The target is a volume per atom of 17.888 Å³ with a tolerance of 0.700 Å³, among 10 crystals that contain indium. Calculations use PBEsol in VASP, one candidate at a time.

The following table gives the mean atomic mass, already known, for each candidate.

<table>
<tr><th>candidate</th><th>mean atomic mass (u)</th></tr>
<tr><td>InCuTeS (P1)</td><td>85</td></tr>
<tr><td>YInB2N4 (Pmmm)</td><td>35</td></tr>
<tr><td>Al2InNi3 (P-3m1)</td><td>57</td></tr>
<tr><td>In3AgO2 (R-3m)</td><td>81</td></tr>
<tr><td>InAg3 (Cm)</td><td>110</td></tr>
<tr><td>BaInAg2 (R-3m)</td><td>117</td></tr>
<tr><td>Zr2InC (P6_3/mmc)</td><td>77</td></tr>
<tr><td>V2InB2 (Cmmm)</td><td>48</td></tr>
<tr><td>AlIn2As3 (Cc)</td><td>80</td></tr>
<tr><td>AlGaInSb3 (Cc)</td><td>96</td></tr>
</table>

In earlier results on crystals that contain indium, the volume per atom was mostly larger for those with a higher mean atomic mass. This trend guides the choice. The search starts with In3AgO2, which yields 21.083 Å³. The value is too high. Moving to a lower mean atomic mass, we take Zr2InC, whose mean atomic mass is 77 u, and obtain 17.936 Å³. With this result, the crystal fits the target of 17.888 Å³, and no further candidates are needed. The search took two runs.